Goal for LuSc2AlO6 (P-6m2): find the pressure at which its volume per atom reaches 11.54 Å³, within 0.02 Å³. We calculate this with PET-MAD-S 1.6 in UPET. The available settings are limited to 0, 1.5, 3 and 6 GPa, and the answer must be sought among these.

Starting point 0 GPa, result 11.91 Å³. With the value too high and knowing that pressure lowers the volume per atom, we step over to 3 GPa. That run gives 11.71 Å³. Drawing a straight line through the last two points puts the target near 5.6 GPa. So next is 6 GPa: 11.53 Å³. 6 GPa does it, with 11.53 Å³. That is three runs in total.